The goal is a density of 5.85 g/cm³ for Ga3InBiAs3 (Amm2), within 0.02 g/cm³, by adjusting the pressure. The runs below were done with SevenNet-0 in SevenNet. Of all the settings one might want, only 0, 1, 2, 3 and 4 GPa can actually be computed.

The first run, at 3 GPa, gives 6.06 g/cm³. Here it helps to recall that pressure raises the density. The value is currently too high, so the next run uses 1 GPa and gives 5.84 g/cm³. That counts as a match for the target, and the search is finished after two runs. For reference, interpolation between the runs puts exactly 5.85 g/cm³ at about 1.09 GPa.